We searched for the share of Sb replaced by As that brings the lattice parameter a of CaInSb (R3m) to 4.22 Å within 0.01 Å, using PET-OMAD-S in UPET. The possible settings are 0, 25, 50, 75 and 100 %, and no others.

At 25 %, the starting value is 4.33 Å. Since the value is too high and one run leaves the direction open, we test 75 % and get 4.19 Å.

As the target falls between the results for 25 % and 75 %, the run at 50 % is next, with 4.26 Å. Between the neighbouring settings 50 % and 75 % the result passes 4.22 Å, but neither lies within tolerance. The best available is 75 %, giving 4.19 Å. A linear estimate places the target at about 64 %.